For C (R-3m), the task is to find the biaxial strain in the (0001) plane at which the maximum zone-centre phonon frequency without LO shift equals 1491.0 cm⁻¹ to within 10.0 cm⁻¹. The runs below are rev-vdW-DF2 calculations done in Quantum ESPRESSO 7.5. Calculations are available at -2, -1, 0, +1 and +2 % and at no other settings.

The search begins with a run at 0 %, which gives 1556.0 cm⁻¹.

The result lies too high. One point alone does not show the trend, so we add a run at −2 %, which yields 1679.8 cm⁻¹.

The last two runs define a straight line, which crosses the target at about +1.1 %. At +1 %, the nearest available setting, the result is 1497.0 cm⁻¹.

Since this is close enough to 1491.0 cm⁻¹, the search is complete.